Question: which of 9 crystals of space group Cm that contain nitrogen has a formation energy of -0.353 eV/atom, within 0.030 eV/atom? We calculate the formation energy with PBEsol in VASP, one candidate at a time. Known volumes per atom of the candidates, from earlier calculations:

```
candidate    volume per atom (Å³)
AlGa5As2N4                   14.3
TiMoCN                       10.6
Al3In3P2N4                   15.5
Sc2AlGa3N6                   12.2
InPN2O                       13.2
AlGa3InAs4N                  20.6
Hf3Nb3C2N4                   11.1
ScGa2N3                      12.3
In5BN6                       13.7
```

The choice is guided by earlier results for crystals of space group Cm that contain nitrogen, in which a larger volume per atom mostly meant a higher formation energy.

1. We start with Sc2AlGa3N6, which gives -1.064 eV/atom.
2. Below target. Next is Al3In3P2N4, with a larger volume per atom of 15.5 Å³. Result: -0.438 eV/atom.
3. The result is below the target, so we move to a larger volume per atom. AlGa3InAs4N has 20.6 Å³ and gives -0.266 eV/atom.

So this is where the search stops. Going by the results so far and the rule we used to pick candidates, the crystal we want should have a volume per atom between 15.5 Å³ and 20.6 Å³. None of the untried candidates falls in that range. The closest we got was Al3In3P2N4's, at -0.438 eV/atom.